Which of 13 aluminium-doped crystals that contain oxygen has a change in volume per atom of 0.8 %, within 0.1 %? This is found by calculations with CHGNet 0.3.0 in the chgnet package, one candidate at a time.

Values of distance to the site's neighbours from earlier calculations are available for all candidates. They are shown here.

| candidate | crystal structure | defect | mean distance to neighbours (Å) |
|---|---|---|---|
| MgZn4O5 | R3m | Al-doped, cell of 30 atoms | 1.82 |
| ZrHfGeSnO8 | I-4 | Al-doped, cell of 48 atoms | 1.85 |
| Ba2TiPbO6 | P4mm | Al-doped, cell of 40 atoms | 1.89 |
| Mg2SiO4 | spinel | Al-doped, cell of 56 atoms | 1.82 |
| WSiO4 | I-4m2 | Al-doped, cell of 24 atoms | 1.75 |
| ZnN2O6 | Pa-3 | Al-doped, cell of 36 atoms | 1.92 |
| LuScSi2O7 | C2 | Al-doped, cell of 44 atoms | 1.76 |
| GaIn3O6 | R3 | Al-doped, cell of 40 atoms | 1.97 |
| HfGeO4 | I4_1/a | Al-doped, cell of 24 atoms | 1.81 |
| BaCu3O4 | Cmmm | Al-doped, cell of 32 atoms | 1.81 |
| SiGeO4 | Cmmm | Al-doped, cell of 24 atoms | 1.89 |
| MgZnO2 | P3m1 | Al-doped, cell of 36 atoms | 1.81 |
| CdSnO3 | R32 | Al-doped, cell of 30 atoms | 1.98 |

For aluminium-doped crystals that contain oxygen, earlier results indicate that a larger distance to the site's neighbours mostly goes with a smaller change in volume per atom. The candidates are chosen with this in mind.

1. The first candidate is Al-doped Mg2SiO4. Its change in volume per atom comes out as 0.5 %.
2. This is too low. So a crystal with a smaller distance to the site's neighbours is taken next: Al-doped HfGeO4, with 1.81 Å. It gives -0.3 %.
3. The rule of thumb fails for Al-doped HfGeO4. Its result lies further from the target. The distance to the site's neighbours alone is not enough. The search proceeds. Since the result is below the target, we pick Al-doped LuScSi2O7, with a smaller distance to the site's neighbours of 1.76 Å. Result: 0.8 %.

The crystal sought has therefore been found.